Goal: among 8 crystals of three elements, find one whose effective hole mass is 0.282 mₑ within 0.020 mₑ. Method: LDA calculations in FLEUR, one candidate after another. All structures had first been relaxed with PBE+D3(BJ). The properties were then calculated with another method.

Earlier calculations give the band gap of each candidate, as listed below.

| candidate | band gap (eV) |
|---|---|
| SrIF (P4/nmm) | 4.057 |
| CdPbI4 (R-3m) | 1.735 |
| Ge2CO2 (I-4m2) | 1.314 |
| MgCdCl4 (C2/m) | 3.598 |
| MoTeSe (P-6m2) | 0.570 |
| Al2SeS (R3m) | 1.156 |
| CdHgI4 (P-4m2) | 1.242 |
| Hf2SeS3 (P3m1) | 0.347 |

For crystals of three elements, earlier results give a useful rule: when the band gap is larger, the effective hole mass is mostly larger too. The choice below follows this rule. The first candidate is CdHgI4. Its effective hole mass comes out as 0.498 mₑ. This is too high, so the next candidate should have a smaller band gap. We take Hf2SeS3, whose band gap is 0.347 eV. It gives 0.274 mₑ. No further crystals need to be checked, because this result is within the tolerance. This crystal is the one that was looked for.